Using BLYP+D3 in SIESTA, the band gap of 8 crystals that contain antimony is calculated one candidate at a time until one lies within 0.020 eV of 0.525 eV. Earlier calculations give the volume per atom for every candidate, as shown in the following table.

| candidate | volume per atom (Å³) |
|---|---|
| AlIn3Sb4 (Cm) | 35.5 |
| Al2InSb3 (P3m1) | 32.7 |
| Al2GaSb2P (Cm) | 27.3 |
| Al2GaSb2As (I-4m2) | 28.4 |
| Ga4Sb3As (Cm) | 29.2 |
| NaLaMg4Sb4 (P2/m) | 28.8 |
| GaInSb2 (P3m1) | 33.9 |
| GaAlSb2 (P3m1) | 31.0 |

Since earlier results for crystals that contain antimony mostly pair a larger volume per atom with a smaller band gap, the candidates are chosen accordingly. A first calculation for GaAlSb2 gives 0.000 eV. Below the target, the search moves to a smaller volume per atom and takes Al2GaSb2As (28.4 Å³). This gives 0.318 eV. The value is too low, so we turn to Al2GaSb2P, whose volume per atom is smaller at 27.3 Å³. Its result is 0.791 eV. The search produced no match. Its rule and the results obtained narrow the required volume per atom to between 27.3 Å³ and 28.4 Å³, and no candidate still untested lies in that range. Of the crystals computed, Al2GaSb2As gave the closest value, 0.318 eV.